Problem: which of 12 crystals that contain molybdenum has a formation energy of -0.2243 eV/atom, within 0.0300 eV/atom? I calculate the formation energy with r2SCAN in VASP, one candidate at a time.

Earlier calculations give the mean nearest-neighbour distance of each candidate, as listed below.

```
candidate   structure  mean nearest-neighbour distance (Å)
MoN          P6_3/mmc                               2.1590
PtRhMo6        P4/mmm                               2.7784
V3MoSe8          C2/m                               2.5066
VMoN2           P-3m1                               2.0909
Zr2TiMoN4        P2/m                               2.1875
Mo3P2C            R32                               2.3502
W2MoSi4Ge2       C2/m                               2.5951
NbV8MoSi6       I-42m                               2.4484
TiRuMo2CN        Imm2                               2.0409
NbWMo            Fmm2                               2.7298
VW2Mo3C6         P3m1                               2.1773
TiNbAl5Mo      P4/mmm                               2.7675
```

I choose using a trend from earlier results for crystals that contain molybdenum: where the mean nearest-neighbour distance is larger, the formation energy is mostly higher as well. The first candidate is PtRhMo6. Its formation energy is 0.0091 eV/atom. The result is above the target. Next I try W2MoSi4Ge2, whose mean nearest-neighbour distance is smaller (2.5951 Å), and obtain -0.2051 eV/atom. This crystal is the answer, and I need no further candidates.